Which of 15 crystals of space group P-3m1 has a maximum zone-centre phonon frequency without LO shift of 379.89 cm⁻¹ within 20.00 cm⁻¹? Candidates calculated in turn with PET-OMat-S using UPET.

Known values of bulk modulus from previous calculations, per candidate:

```
candidate    bulk modulus (GPa)
Al6Co2NiIr3              192.97
TaW3N4                   353.21
Al3NiCu2                 133.19
PdPtTe2                   96.96
MgPb2Te2Se                42.39
AlCu2Ag                  109.40
HfRu2N3                  294.00
ScAl2FeO6                193.08
Ni2Pd                    186.80
Hf3TiNb2N6               265.24
Ni7RuSi4                 211.63
Nb2N3                    296.15
YMn2Sb2                   48.64
Hf8Al4CN3                146.28
HfTaVC3                  269.40
```

The choice of candidates relies on earlier results for crystals of space group P-3m1, in which a higher bulk modulus has mostly come with a higher maximum zone-centre phonon frequency without LO shift.

Run 1, AlCu2Ag: maximum zone-centre phonon frequency without LO shift 304.79 cm⁻¹.

To bring the result up, Al3NiCu2 is calculated next, with a higher bulk modulus of 133.19 GPa. It gives 322.18 cm⁻¹.

Estimate by straight line: bulk modulus ≈ 212.14 GPa. Next Ni7RuSi4 (211.63 GPa): 393.01 cm⁻¹.

Accepted as the crystal looked for. Total: three runs.